Target: a density of 5.991 g/cm³ for Sr2HfTiO6 (Amm2), within 0.030 g/cm³. The biaxial strain in the (100) plane is varied, and each run is calculated with PBE in the unnamed code. Only the settings -3, -1.5, 0, +1.5 and +3 % are accessible to the calculations.

Starting at 0 %, the result is 6.122 g/cm³. As the value is too high and stretching a crystal usually lowers its density, the next run uses +3 %. The result is 5.870 g/cm³.

A linear estimate from the last two runs gives about +1.6 %. The closest setting available is +1.5 %, which yields 5.994 g/cm³. This satisfies the target within tolerance, and the search ends.